Finding the pressure that gives CoPdRu2Si8 (R3m) a target density

At which pressure does the density of CoPdRu2Si8 (R3m) reach 5.620 g/cm³, within 0.020 g/cm³? Calculations with PET-OMat-S in UPET answer this. The available settings are 0, 3, 6 and 9 GPa, and no other values can be run.

We start at 0 GPa. The result is 5.522 g/cm³. It is known that pressure raises the density. Since the value so far is too low, this points the search toward 3 GPa, and that setting gives 5.629 g/cm³. That result is close enough to 5.620 g/cm³, and the search stops after two runs. Interpolated between the runs, the value would equal 5.620 g/cm³ at about 2.75 GPa.